Target: a maximum zone-centre phonon frequency without LO shift of 246.2 cm⁻¹, within 10.0 cm⁻¹, among 8 crystals of the WC type. Each candidate is calculated in turn with SevenNet-l3i5 in SevenNet. Known in advance for all candidates is the mean atomic mass, given in the following table.

| candidate | mean atomic mass (u) |
|---|---|
| ZrHf | 134.9 |
| VN | 32.5 |
| LiRh | 54.9 |
| CoRh | 80.9 |
| NbC | 52.5 |
| CoCu | 61.2 |
| NbP | 61.9 |
| NbN | 53.5 |

Earlier results for crystals of the WC type show that those with a higher mean atomic mass mostly have a lower maximum zone-centre phonon frequency without LO shift. This was used to guide the choice.

1. The first candidate is NbP, with a maximum zone-centre phonon frequency without LO shift of 372.8 cm⁻¹.
2. Since the last value exceeds the target, a candidate with a higher mean atomic mass is chosen. CoRh (80.9 u) gives 314.6 cm⁻¹.
3. Too high. Next comes ZrHf, whose mean atomic mass is higher (134.9 u). Result: 101.9 cm⁻¹.

Result of the search: no match. The mean atomic mass of the wanted crystal is bounded by the results so far and by the search rule to the range from 80.9 u to 134.9 u. The untried candidates include no crystal in this range. The closest value, 314.6 cm⁻¹, was obtained for CoRh.